The question is which of 8 crystals of space group P4/mbm has a formation energy of -0.786 eV/atom, within 0.030 eV/atom. The formation energy is calculated with AM05 in SIESTA, one candidate at a time.

Previous calculations provide the volume per atom for all candidates, as follows:

| candidate | volume per atom (Å³) |
|---|---|
| Ti2WSi2 | 14.4 |
| LiTaO3 | 11.3 |
| Ti2TaSi2 | 15.0 |
| Li2Pb5 | 26.7 |
| Ca3In2 | 31.0 |
| Li2Ga5 | 16.4 |
| Li2Ge5 | 16.8 |
| Li2Sn5 | 23.3 |

In earlier results for crystals of space group P4/mbm, the formation energy was mostly higher where the volume per atom was larger. I took this as the guide for the search. First candidate: Li2Pb5, giving -0.118 eV/atom. The value is too high, so a smaller volume per atom is needed. Li2Sn5, at 23.3 Å³, gives -0.229 eV/atom. The result is above the target, so I took Li2Ge5, with a smaller volume per atom of 16.8 Å³. It gives -0.097 eV/atom. Against the rule of thumb, Li2Ge5 moved the value away from the target. The volume per atom evidently does not decide alone. I continued from there. Since the value is too high, the next choice is Ti2WSi2, whose volume per atom is smaller at 14.4 Å³. The result is -0.767 eV/atom. That meets the target of -0.786 eV/atom, and the search stops after four runs.